Here is the question. At which pressure does the change in volume per atom of WMo3Te8 (Imm2) reach -3.5 %, within 0.3 %? We answer it with rev-vdW-DF2 calculations in VASP 6.6.1. There are runs at 1.5, 3, 4.5 and 6 GPa. Those are the only settings we can use.

The first run is at 6 GPa. It gives -9.9 %. At the extreme setting used first, the computed value is too low. The remaining settings lie on a single side, and 4.5 GPa is taken next. It gives -8.1 %.

Use the last two points for a linear estimate. That gives about 0.7 GPa. The available setting nearest to it is 1.5 GPa, with -3.5 %. This is close enough to -3.5 %. We are done, after three runs.